We look for the pressure at which Al2GaN3 (P4/nmm) has a lattice parameter c of 12.3354 Å. A deviation of up to 0.0100 Å is accepted. Each run is an r2SCAN calculation with VASP. The list of possible settings is fixed: 0, 5, 10 and 20 GPa. Runs at other settings are not possible.

Run 1 is at 20 GPa and gives 12.0562 Å. The search stands at a value that is too low. It is known that pressure usually shortens the lattice parameters. Following that, the next setting is 10 GPa. It gives 12.1844 Å.

Drawing a straight line through the last two results gives about −1.8 GPa. The next run is at 0 GPa, the nearest option. The result is 12.3348 Å. This value is close enough to the target of 12.3354 Å. The search took three runs.